### A worked example: share of Zn replaced by Ga and the lattice parameter a of ZnN (zinc blende)

For ZnN (zinc blende), we look for the share of Zn replaced by Ga that gives a lattice parameter a of 4.5545 Å (within 0.0008 Å). Calculations with HSE06 in the unnamed code will tell us. Keep in mind that we cannot pick any setting we like. Runs exist for 0, 25, 75 and 100 % and nothing else.

We begin with a run at 75 %. It returns 4.5192 Å.

The value is below the target. With a single point we cannot yet see the direction. We try 100 %. The result is 4.4978 Å.

A linear estimate from the last two runs puts the target near 34 %. We take the closest setting we have, 25 %. The result is 4.5522 Å.

We moved toward the target but stopped short. The next run is at 0 %, further on. The result is 4.5541 Å.

The search ends here. 4.5541 Å at 0 % meets the target of 4.5545 Å.